### Search among crystals of the Cu3Au type for a specified Fermi velocity

The aim was to find which of 16 crystals of the Cu3Au type has a Fermi velocity of 3.0 ×10⁵ m/s to within 0.2 ×10⁵ m/s. Candidates were calculated one after another with FLEUR at the PW91 level. Prior to these calculations, all structures were relaxed at the PBEsol level.

Values of the mean atomic mass, available for all candidates beforehand, are collected below.

```
candidate  mean atomic mass (u)
Fe3Ni                      56.6
Nb3Ag                      96.6
FeNi3                      58.0
PdRu3                     102.4
Sc3Zn                      50.1
ScPt3                     157.5
TiCo3                      56.2
Ta3Ag                     162.7
NiW3                      152.6
AgW3                      164.8
InPt3                     175.0
Fe3Ge                      60.0
Co3Ir                      92.3
TaCo3                      89.4
CoCu3                      62.4
Mg3Zn                      34.6
```

The choice of the next candidate was based on earlier results for crystals of the Cu3Au type, according to which a higher mean atomic mass is mostly accompanied by a higher Fermi velocity.

1. For AgW3, the first candidate, the Fermi velocity was calculated as 6.4 ×10⁵ m/s.
2. This result is too high, so a crystal with a lower mean atomic mass was chosen next: Co3Ir, whose mean atomic mass is 92.3 u. It gave 2.9 ×10⁵ m/s.

This crystal is therefore the one that was sought, and the search was ended.